TaNbW2Se4S4 (P-6m2): search over biaxial strain in the (0001) plane for a target density

Goal: a density of 7.60 g/cm³ (within 0.02 g/cm³) for TaNbW2Se4S4 (P-6m2), to be reached by adjusting the biaxial strain in the (0001) plane. All runs used PBE+D3(BJ) in the unnamed plane-wave code. Runs were possible only at -1.6, -0.8, 0, +0.8 and +1.6 %.

Run 1 was made at 0 % and gave 7.80 g/cm³.

Result too high. Because stretching a crystal usually lowers its density, the search moved to +1.6 %, which returned 7.59 g/cm³.

That met the target within the tolerance. The search was closed after two runs.

An interpolation between the runs put the exact value of 7.60 g/cm³ at about +1.524 %.